Selecting from crystals that contain nitrogen a crystal with a wanted band gap

Find, among 14 crystals that contain nitrogen, one with a band gap of 1.330 eV within 0.080 eV. Each candidate is calculated in turn with r2SCAN+rVV10 in VASP. The structures had been relaxed beforehand with a different method, r2SCAN+D3(BJ). The candidates, with their known mean atomic mass:

| candidate | structure | mean atomic mass (u) |
|---|---|---|
| InB4As2N3 | Cm | 34.99 |
| PtH12C12N2Cl4 | P-1 | 16.81 |
| PdH12C12N2Cl4 | P-1 | 13.95 |
| GaB2N3 | P-6m2 | 22.23 |
| GaB5P2N4 | Amm2 | 20.15 |
| ZnSnN2 | P2_1/c | 53.03 |
| GaB7N8 | Imm2 | 16.09 |
| AlB3PN3 | P3m1 | 16.55 |
| AlB2N3 | R32 | 15.10 |
| ScB6N7 | Fmm2 | 14.85 |
| AlB6N7 | Fmm2 | 13.56 |
| NiH12C12N2Cl4 | P-1 | 12.41 |
| ZnSnN2 | R3m | 53.03 |
| InB2PN2 | P3m1 | 32.57 |

Earlier results for crystals that contain nitrogen show that a higher mean atomic mass mostly goes with a smaller band gap. This guides the choice. The search begins with AlB6N7, giving 3.672 eV. This is too high, so a crystal with a higher mean atomic mass comes next: ZnSnN2 (P2_1/c), with a mean atomic mass of 53.03 u. It gives 0.464 eV. The result is below the target, so we move to a lower mean atomic mass and take InB4As2N3, at 34.99 u. Result: 0.430 eV. InB4As2N3 goes the wrong way, contrary to the rule of thumb. So mean atomic mass is not the whole story. We go on. Since the value is too low, GaB2N3 follows, its mean atomic mass being lower at 22.23 u. It yields 0.000 eV. With GaB2N3, the result departs from the target despite the rule of thumb. Mean atomic mass is therefore not everything, and we proceed. Since the value is too low, PdH12C12N2Cl4 follows, its mean atomic mass being lower at 13.95 u. It yields 1.351 eV. This crystal meets the tolerance and ends the search.